To find the strain along [0001] under uniaxial stress at which CdSnPb2Se4 (R3m) has a transverse strain of -0.25 % within 0.05 %, runs at several settings are calculated with HSE06 in the unnamed code. Calculations are available only at -1.6, -0.8, +0.8 and +1.6 %.

The search begins at +1.6 %, which gives -0.42 %. The value found up to this point is too low. A crystal that is stretched in one direction usually shrinks across it, so the search moves to +0.8 %, where the result is -0.25 %. The target is reached within the tolerance, and the search finishes here.